## A step-by-step screen of crystals of space group P3_221 for a wanted volume per atom

Suppose we need a crystal with a volume per atom of 13.82 Å³, within 0.20 Å³, and we have 9 crystals of space group P3_221 to choose from. The volume per atom is calculated with SevenNet-l3i5+D3(BJ) in SevenNet, one candidate at a time.

For each candidate the mean atomic mass is known in advance, as the following table shows.

<table>
<tr><th>candidate</th><th>mean atomic mass (u)</th></tr>
<tr><td>SnO2</td><td>50</td></tr>
<tr><td>AlNO4</td><td>17</td></tr>
<tr><td>HgSe</td><td>140</td></tr>
<tr><td>SiO2</td><td>20</td></tr>
<tr><td>CO2</td><td>15</td></tr>
<tr><td>GeO2</td><td>35</td></tr>
<tr><td>AlBiO4</td><td>50</td></tr>
<tr><td>AlSbO4</td><td>35</td></tr>
<tr><td>AlAsO4</td><td>28</td></tr>
</table>

Earlier results for crystals of space group P3_221 show that those with a higher mean atomic mass mostly have a larger volume per atom as well, and we can use this to guide our choice. The first candidate is SnO2, and the calculation gives a volume per atom of 16.21 Å³. To bring the value down toward the target, we pick a crystal with a lower mean atomic mass, namely GeO2 with 35 u. It yields 13.77 Å³. This crystal therefore meets the target of 13.82 Å³ within the tolerance, and the search stops after two runs.